The task is to find, among 15 crystals that contain aluminium, a crystal with a transverse speed of sound of 2.5 km/s, give or take 0.1 km/s. We compute the candidates one by one with r2SCAN in the unnamed code.

We already have the volume per atom of every candidate from earlier calculations. The table shows them.

\begin{tabular}{lrr}
\hline
candidate & structure & volume per atom (Å³) \\
\hline
TiAlCu & half-Heusler & 16.08 \\
ScAl2InO6 & R3 & 9.97 \\
Al2CuRu & P4/mmm & 13.12 \\
Al3In3SbAs2P3 & Pm & 25.10 \\
Ti2AlRu & P4/mmm & 15.13 \\
ScAlGa2N4 & P-42m & 11.86 \\
NbAl5Ir2 & I4/mmm & 14.89 \\
TiAlCo2 & P4/mmm & 12.28 \\
Al2Ga2AsP3 & Fmm2 & 20.99 \\
Al4Pt & I4/mmm & 15.39 \\
AlAg & R-3m & 16.42 \\
Zr3HfAl2C2 & P3m1 & 17.18 \\
TiTaAlRh & P4mm & 15.77 \\
Al2BiAs & P3m1 & 27.25 \\
Al2CuPt & P3m1 & 14.44 \\
\hline
\end{tabular}

Earlier results show a trend for crystals that contain aluminium. A larger volume per atom usually comes with a lower transverse speed of sound. We choose candidates with this in mind. We calculate Al2CuRu first and get 3.8 km/s. Since the result is too high, the next candidate has a larger volume per atom: Al2Ga2AsP3, at 20.99 Å³, giving 3.8 km/s. Above target. Al2BiAs has a larger volume per atom, 27.25 Å³, and gives 2.5 km/s. This is the crystal we wanted. We stop here.